A target strain normal to the plane of 0.7 % for SiO2 (C2), within 0.2 %, is approached by varying the biaxial strain in the (001) plane, with each run computed using PBE in VASP. No settings other than -2, -1, +1 and +2 % were available for the calculations.

At +2 %, a value of -1.6 % is obtained. -1 % was tried next, because the value so far was too low and a crystal that is stretched in a plane usually gets thinner across it. It gave 0.7 %. This result is within the tolerance, so the search was concluded.